### The effective electron mass of crystals that contain lead and the search for a target value

The aim was to find, among 12 crystals that contain lead, a crystal with an effective electron mass of 0.78 mₑ within 0.05 mₑ. Calculations used PBEsol in GPAW, one candidate after another.

Earlier calculations provide the band gap for all candidates. The table lists them.

```
candidate,structure,band gap (eV)
Ca2ZrPbO6,Fm-3m,2.968
TiPb3O5,I4/mcm,1.572
Cs2SnPbBr6,P4/m,0.932
CaMoPb2O6,Fm-3m,1.698
Cs2CdPbBr6,Fm-3m,1.627
SrHf2PbO6,Fm-3m,3.069
Ca2HfPbO6,I4/m,2.342
Na4PbO3,Cc,2.104
Cs2SnPbBr3Cl3,Cmmm,0.686
HfSnPb4Sb2O13,Cm,1.372
Ca3PbO4,C2/m,2.529
Sr2HfPbO6,Amm2,0.922
```

The choice of candidates followed a trend from earlier results for crystals that contain lead. In these, the band gap and the effective electron mass mostly rise together.

The first candidate is Sr2HfPbO6. Its effective electron mass is 0.25 mₑ. The result falls short of the target. CaMoPb2O6, with its larger band gap of 1.698 eV, gives 0.69 mₑ. To raise the result, we chose Na4PbO3, whose band gap is larger (2.104 eV). This gives 1.53 mₑ. The search ends here with no result. The band gap sought lies between 1.698 eV and 2.104 eV, as follows from the computed values and the search rule. None of the uncomputed candidates falls in this window. The closest result remains that of CaMoPb2O6, at 0.69 mₑ, against a target of 0.78 mₑ.